# Finding the biaxial strain in the plane normal to [001] that gives BaZrO3 (cubic perovskite) a target band gap

This section searches for the biaxial strain in the plane normal to [001] at which BaZrO3 (cubic perovskite) has a band gap of 3.01 eV, within 0.01 eV. The runs use PBEsol in the unnamed plane-wave code. No values are stored for settings other than 0, +0.6, +1.2, +1.8, +2.4 and +3 %.

At 0 %, the starting run gives 3.17 eV.

Starting from an end of the range produced a value that was too high, so all remaining candidates lie on one side. Next in line is +0.6 %, with a result of 3.12 eV.

By a linear estimate from the last two runs, the target lies at about +1.92 %. Running at +1.8 %, the nearest available setting, gives 3.02 eV.

This is within the tolerance, so the search ends here.